Among 15 films that contain phosphorus, one with a minimum direct gap of 1.648 eV, within 0.060 eV, was sought. The minimum direct gap was calculated for one candidate at a time with VASP at the PBEsol level.

The table below gives the mean nearest-neighbour distance of each candidate, as obtained in earlier calculations.

```
candidate,crystal structure,film,mean nearest-neighbour distance (Å)
OsP2(010),Pnnm,17.7 Å,2.26
AlGaIn3P5(010),Imm2,4.0 Å,2.38
Al4Ga2Sb3P3(11-20),–,"9 Å, P at the surface",2.45
GaAlP2(11-20),P3m1,7.7 Å,2.32
Ga2InP3(100),I-4m2,3.9 Å,2.32
Ga3AsP2(110),Cmc2_1,3.8 Å,2.31
Al2GaInSb2P2(010),Cm,6.2 Å,2.46
Al6SbAsP4(010),Cm,17.9 Å,2.39
AlB3P2N2(010),Cm,6.1 Å,1.65
AlP(11-20),wurtzite,11.6 Å,2.34
AlTlAsP(11-20),P3m1,12.3 Å,2.45
Al2GaP3(010),Imm2,5.8 Å,2.34
Ba2TlPCl2(11-20),P-6m2,8.9 Å,2.99
ZnP2(001),P4_32_12,9.2 Å,2.22
Al2PN(11-20),R3m,3.4 Å,1.93
```

The selection is guided by earlier results for films that contain phosphorus, in which a larger mean nearest-neighbour distance mostly went with a smaller minimum direct gap. The search was started with Al2PN(11-20). Its minimum direct gap was found to be 2.804 eV. Since the last result was too high, a candidate with a larger mean nearest-neighbour distance was taken. For Al6SbAsP4(010) (2.39 Å), 1.013 eV was obtained. Drawing a straight line through the previous two results pointed to a mean nearest-neighbour distance of about 2.23 Å. Among those left, ZnP2(001) (2.22 Å) was closest. Its result was 1.652 eV. This crystal meets the tolerance and is recorded as the result of the search, which required three runs.